We want a lattice parameter c of 5.6887 Å for ZrHfSiO6 (P2), within 0.0030 Å. The setting to change is the pressure. All runs are PET-MAD-S 1.6 calculations in UPET. The choice is limited to 0, 0.5, 1, 1.5 and 2 GPa. A run at a setting in between is not possible.

Our first calculation is at 0 GPa. It yields 5.7284 Å. The last run gives a value that is too high. The next setting follows from the fact that pressure usually shortens the lattice parameters. It is 1 GPa, and it gives 5.7017 Å. Fit a straight line to the last two points. It predicts the target at about 1.49 GPa. So we try 1.5 GPa, which gives 5.6884 Å. It is within the tolerance. So three runs were enough to reach the target.